# Reaching a target band gap in InN (zinc blende) by adjusting the thickness of a film with (110) faces

This section asks what thickness of a film with (110) faces brings the band gap of InN (zinc blende) to 0.426 eV. A tolerance of 0.040 eV applies, and the calculations use PBE+D3(BJ) in GPAW 26.7.0. The crystal structures were relaxed beforehand with PBE. The accessible settings are limited to 3.6, 7.1, 10.7 and 14.3 Å.

The search begins at 14.3 Å, which yields 0.317 eV. The opening run, at an outermost setting, returned a value below the target. All remaining candidates lie on one side of it. The search continues with 10.7 Å, which gives 0.429 eV. This result is within the tolerance. No further run is needed.